The question is simple: for which biaxial strain in the (0001) plane does the minimum direct gap of AlPO4 (P3_121) come to 5.653 eV, within a margin of 0.008 eV? Calculations with PBE in GPAW 26.7.0 supply the answer. The calculations can only be run at a fixed set of settings, however: -2, -1, 0, +1 and +2 %.

The first run, at 0 %, gives 5.633 eV. That is too low, and a single run does not show which way to go, so a second is made at −2 %. It gives 5.708 eV. The linear estimate from the two latest runs is about −0.5 %. Running at −1 %, the nearest possible setting, gives 5.671 eV. Neither −1 % nor 0 % will do, although the target of 5.653 eV sits between their results. These are neighbouring settings, so nothing in between is available. The best that can be offered is −1 %, at 5.671 eV, while a linear estimate places the ideal setting near −0.5 %.